## Determination of the share of Al replaced by B at which AlN (wurtzite) reaches a target density

The question is at which share of Al replaced by B the density of AlN (wurtzite) equals 3.23 g/cm³, to within 0.01 g/cm³. It is answered by PBE calculations carried out in the unnamed plane-wave code. Runs are available only at the following settings: 0, 12.5, 50, 75 and 100 %.

First run: setting 0 %, result 3.20 g/cm³. First run: boundary setting, value too low. Consequently only one direction is open. The next run, with 12.5 %, returns 3.23 g/cm³. This meets the target within the tolerance, which concludes the search.